Control of the biaxial strain in the (001) plane to set the band gap of PbTiO3 (P4mm)

For PbTiO3 (P4mm), the biaxial strain in the (001) plane required for a band gap of 1.604 eV within 0.008 eV is located by successive vdW-DF-C09 runs in SIESTA 5.4.2. Calculations are available only at the following settings: 0, +1.2, +2.4 and +3.6 %.

At 0 %, the initial calculation yields 1.702 eV.

An extreme setting was tried first. Its result was too high, which leaves only the settings on one side of it. Of these, +2.4 % is run next and gives 1.606 eV.

The target of 1.604 eV is thus reached within tolerance after two runs.